The aim here is to find the biaxial strain in the (10-10) plane at which the density of AlGa2InO6 (P-3m1) reaches 5.64 g/cm³, to within 0.01 g/cm³. This was done with calculations using PBE in Quantum ESPRESSO 7.5. Only a fixed set of settings was available for the calculations, namely -1.5, -0.75, 0, +0.75 and +1.5 %, so the answer has to be one of these.

Starting at +1.5 % gives a value of 5.60 g/cm³. It is known that stretching a crystal usually lowers its density. As the result up to this point was too low, this pointed towards 0 %, which gave 5.68 g/cm³. A straight line through the last two runs reaches the target at about +0.75 %. The nearest available setting is +0.75 %, which gives 5.64 g/cm³. Since this is within the tolerance, the search stopped at this point, having taken three runs.